**Finding the biaxial strain in the (100) plane at which W3MoTe4Se4 (Cm) reaches a target volume per atom**

The question is which biaxial strain in the (100) plane gives W3MoTe4Se4 (Cm) a volume per atom of 22.98 Å³, with a tolerance of 0.03 Å³. MACE-MPA-0+D3(BJ) calculations in MACE 0.3.16 settle it. The choice is limited to -0.8, 0, +0.8 and +1.6 %, since calculations are possible at these settings and at no others.

The first run, at 0 %, gives 22.59 Å³.
It is known that stretching a crystal usually gives it more volume. Because the current value is too low, the next run used +1.6 % and obtained 22.99 Å³.
That result is within the tolerance, and the search stops after two runs.